# Search for a given density in crystals of two elements

Aim: among 13 crystals of two elements, find one with a density of 7.69 g/cm³, within 0.30 g/cm³. Candidates are calculated one by one with PBE in VASP 6.6.1. Below, the mean atomic mass of each candidate, known in advance.

```
candidate   structure  mean atomic mass (u)
MnH4            P-3m1                 11.79
ZnSe7           P-6m2                 77.27
IrC3            Im-3m                 57.06
NaB2         P6_3/mmc                 14.87
HfBe3      Cu3Au type                 51.38
MgB2         P4_2/nmc                 15.31
MgSi           P4/mmm                 26.20
ErBe             Pmma                 88.14
TaMo3      Cu3Au type                117.20
SiGe3            R-3m                 61.49
LaBr3      Cu3Au type                 94.66
LaTe4            P4mm                129.86
Zn6O            P-31c                 58.33
```

Since a higher mean atomic mass has mostly meant a higher density for crystals of two elements in earlier results, the next candidate is picked by its mean atomic mass. The first candidate, MgB2, gives 2.10 g/cm³. The result is too low. Next comes ErBe, whose mean atomic mass is higher (88.14 u). It gives 7.66 g/cm³. That matches the target of 7.69 g/cm³, so this is the crystal sought, found after two runs.